Using LDA in SIESTA, runs at several settings of the pressure are made until the band gap of Ga2CdS4 (I-4) lies within 0.01 eV of 2.41 eV. Structural relaxation was done separately, with PBEsol, before these calculations. Calculations are available only at 0, 1.5, 3 and 6 GPa.

A first calculation at 0 GPa gives 2.22 eV. Settings on only one side remain after the first run, at an extreme setting, returned a value that is too low. Running 3 GPa next gives 2.35 eV.

The change was in the right direction, though too small, so 6 GPa is tried next, with 2.40 eV. The target value 2.41 eV is reached within the tolerance, which ends the search.